**B2SbN (single layer): finding the biaxial strain in its plane that gives a chosen minimum direct gap**

For B2SbN (single layer), the aim is a minimum direct gap of 1.65 eV within 0.01 eV. The biaxial strain in its plane is varied, and each setting is calculated with PBE0@PBE in GPAW. Before these calculations, all structures were relaxed with r2SCAN. The available settings for this search are 0, +0.75, +1.5 and +2.25 %, so the answer has to be taken from these alone.

At +1.5 %, the starting point, the result is 1.63 eV. The first value is too low. A run at 0 % is needed to establish the direction, and it gives 1.54 eV.

The direction was wrong. Turning to the other side, a run at +2.25 % gives 1.65 eV. This is within the tolerance of the target, so the search ends here.